Our task is to find, among 13 point defects in crystals that contain zirconium, a crystal whose substitution energy is 8.9 eV, within 0.4 eV. Each candidate is calculated in turn with r2SCAN+D3(BJ), using the unnamed code. Earlier calculations give the following values of distance to the site's neighbours for the candidates.

```
candidate   crystal structure                      defect  mean distance to neighbours (Å)
SrZrO3                   Pnma  Bi-doped, cell of 40 atoms                           2.1987
Zr2Hf3Se10              P-3m1   P-doped, cell of 45 atoms                           2.5401
ZrSeS                    C2/m   P-doped, cell of 36 atoms                           2.5490
Zr3TiTe7Se               P3m1   I-doped, cell of 36 atoms                           2.9963
ZrPdSn           half-Heusler   P-doped, cell of 24 atoms                           2.6364
ZrO2                   P2_1/c  Ru-doped, cell of 24 atoms                           2.1438
Zr2Ti3N5                 R-3m  Sn-doped, cell of 40 atoms                           2.1683
ZrMo3Te8                   Pm  Bi-doped, cell of 24 atoms                           2.9284
ZrHf2S6                 P-3m1  Cl-doped, cell of 36 atoms                           2.6735
ZrHf3Se3S5                 Cm   V-doped, cell of 24 atoms                           2.4875
ZrTiSe2S2                P3m1  Br-doped, cell of 24 atoms                           2.7092
ZrHf2Se4S2                 Cm  As-doped, cell of 27 atoms                           2.6536
ZrHfTiS6                 P3m1   P-doped, cell of 36 atoms                           2.5656
```

Earlier results for point defects in crystals that contain zirconium show that those with a larger distance to the site's neighbours mostly have a lower substitution energy. We use this to guide the choice. We begin with As-doped ZrHf2Se4S2, for which the calculation gives 2.7 eV. The value lies below the target. Moving to a smaller distance to the site's neighbours, we calculate Ru-doped ZrO2, whose distance to the site's neighbours is 2.1438 Å, and get 9.1 eV. The search is finished, since this crystal comes close enough to 8.9 eV. It took two runs.